For NaFeAs (P4/nmm), the biaxial strain in the (001) plane is sought at which the in-plane stress equals -1.403 GPa within a tolerance of 0.300 GPa. The calculations use MACE-MPA-0 in MACE. At settings other than -2.4, -1.2, +1.2 and +2.4 %, no runs could be done.

At +1.2 %, the first calculation yields 1.228 GPa.
It is known that more stretching needs more tensile stress. With the current value too high, the search therefore moves to -2.4 %, where the result is -2.874 GPa.
By a linear estimate based on the last two runs, the target lies at about -1.1 %. The next run is therefore at -1.2 %, with the result -1.377 GPa.
With this value the tolerance is met, and the search is complete.